Finding the strain along [0001] under uniaxial stress that gives Al3GaO6 (R3) a chosen density

At which strain along [0001] under uniaxial stress does the density of Al3GaO6 (R3) come to 4.55 g/cm³, within 0.01 g/cm³? We determine this with PET-OMAD-S in UPET. The available settings are 0, +1.5, +3 and +4.5 %, and no others.

We start at 0 % and obtain 4.63 g/cm³.

The current result is too high. It is known that stretching a crystal usually lowers its density. The search accordingly steps to +3 %, where the value becomes 4.55 g/cm³.

With this value inside the tolerance, no further run is needed.